### Searching crystals that contain manganese for a target formation energy

One candidate at a time, PBEsol calculations in CP2K 2026.2 give the formation energy of 9 crystals that contain manganese, with the aim of reaching -2.4158 eV/atom within 0.0200 eV/atom.

The candidates are listed below together with their known mean atomic masses.

| candidate | structure | mean atomic mass (u) |
|---|---|---|
| CaTiMn4Si4 | C2/m | 42.0 |
| Mn2Au | Fmmm | 102.3 |
| MnCo | Pmmn | 56.9 |
| MnPt | CsCl type | 125.0 |
| TaMn2 | P6_3/mmc | 96.9 |
| Mn2ZnHgSb4 | P-3m1 | 107.9 |
| CaHfMn4Si4 | C2/m | 55.1 |
| Mg3MnO4 | C2/m | 24.0 |
| CaZrMn4Si4 | C2/m | 46.3 |

Since earlier results for crystals that contain manganese show a higher mean atomic mass mostly going with a higher formation energy, the mean atomic mass is used to guide the choice.

The first result is that of CaHfMn4Si4: -0.5107 eV/atom. With the value too high, a candidate with a lower mean atomic mass follows. CaTiMn4Si4, whose mean atomic mass is 42.0 u, gives -0.4279 eV/atom. Contrary to the rule of thumb, CaTiMn4Si4 lies further from the target, which shows that the mean atomic mass alone does not decide the result. The search goes on. With the value too high, a candidate with a lower mean atomic mass follows. Mg3MnO4, whose mean atomic mass is 24.0 u, gives -2.4070 eV/atom. This crystal is the one that was looked for, and the search ends after three runs.